## Finding a given band gap within crystals of space group R3m

Target: a band gap of 3.3 eV, within 0.3 eV. Candidates: 13 crystals of space group R3m. Method: G0W0@PBE in VASP 6.6.1, one candidate per run. Structures come from a prior relaxation with PBEsol. Each candidate's mean atomic mass is known in advance and listed below.

```
candidate  mean atomic mass (u)
CuTeCN                    54.29
CuCSN                     30.41
TaCu3Se3S                 80.07
MgZnO2                    30.42
RbClO3                    33.78
LiHO                       7.98
MgPbTeSe                 109.52
Ga2CS                     45.88
CsBrO3                    52.16
Al5As3P2                  42.16
AlGaSbP                   62.36
Ga3InP4                   55.99
MgGeSeS                   51.99
```

For crystals of space group R3m, earlier results show mean atomic mass and band gap mostly moving in opposite directions. A higher mean atomic mass therefore points to a smaller band gap.

First calculated is Al5As3P2: 2.0 eV. Below the target. Next is CuCSN, whose mean atomic mass is lower at 30.41 u, giving 3.2 eV. This is the crystal the search was looking for.